### The pressure at which ReSeO6 (P6/mmm) reaches a target density

The aim is to find the pressure at which the density of ReSeO6 (P6/mmm) reaches 5.463 g/cm³, to within 0.010 g/cm³. The density is calculated with LDA in VASP 6.6.1. Calculations are available only at the following settings: 0, 1.5, 3 and 4.5 GPa.

The first setting tried is 0 GPa, and the value there is 5.366 g/cm³. It is known that pressure raises the density. With the current value too low, the next run therefore uses 3 GPa and returns 5.491 g/cm³.

The target is enclosed by the runs at 0 GPa and 3 GPa, so the search moves to 1.5 GPa. This gives 5.429 g/cm³. The search ends without a suitable setting. The target of 5.463 g/cm³ lies between the results for the adjacent settings 1.5 GPa and 3 GPa, yet both fall outside the tolerance. The closer of the two is 3 GPa, with 5.491 g/cm³. A straight line between them reaches the target at roughly 2.3 GPa.